## Search over biaxial strain in its plane for a given band gap of ZnCd2Cl6 (single layer)

The aim of this series of runs is to find the biaxial strain in its plane at which the band gap of ZnCd2Cl6 (single layer) reaches 5.819 eV, within 0.009 eV. Each run is an HSE06 calculation in VASP 6.6.1. Structural relaxation was done in a separate, earlier step with LDA, and the values here were computed on the resulting structures. Because runs are possible only at 0, +1.2, +2.4 and +3.6 %, any setting outside this list lies beyond what the data set can address.

The first run, at +2.4 %, gives 5.729 eV. The result is too low, but one run cannot show which way the setting should change, so the next calculation is done at 0 %. It gives 5.819 eV. That result lies close enough to the target of 5.819 eV, and no further runs were needed.